# Finding the pressure that gives Ga3Au (Pm-3n) a desired volume per atom

To find out which pressure gives Ga3Au (Pm-3n) a volume per atom of 17.62 Å³, within 0.09 Å³, we carry out a series of SevenNet-l3i5 calculations in SevenNet. Calculations are available only at the following settings: 0, 2.5, 5 and 10 GPa.

The first run, at 0 GPa, gives 18.66 Å³. With the result too high, we can rely on a simple physical fact: pressure lowers the volume per atom. The setting that this suggests next is 2.5 GPa, and it gives 18.09 Å³.

Following a straight line through the previous two results leads to about 4.6 GPa, so the next run is at 5 GPa. It gives 17.61 Å³. With that, the target is met within the tolerance, and the search ends.